## A worked example: setting the density of Cu2WSe2S2 (P2) through the strain along [010] under uniaxial stress

Our question concerns Cu2WSe2S2 (P2): for which strain along [010] under uniaxial stress is its density equal to 5.49 g/cm³, within a tolerance of 0.01 g/cm³? We answer it by calculation, using Quantum ESPRESSO 7.5 with rev-vdW-DF2. The calculations can be carried out only at the following settings: 0, +1.5, +3 and +4.5 %.

We begin at 0 % and obtain 5.56 g/cm³. The value so far is too high. We know that stretching a crystal usually lowers its density, so the next setting to try is +1.5 %. It gives 5.51 g/cm³. The direction was correct, but the target has not yet been reached. Continuing to +4.5 %, we obtain 5.40 g/cm³. The runs at +1.5 % and +4.5 % lie on either side of the target. We therefore choose +3 %, which lies between them, and obtain 5.45 g/cm³. The results for +1.5 % and +3 % bracket the target of 5.49 g/cm³, and there is no setting between them. Neither result lies within the tolerance. The best we can report is +1.5 %, which gives 5.51 g/cm³, together with a linear estimate of about +2.0 % for the setting that would meet the target.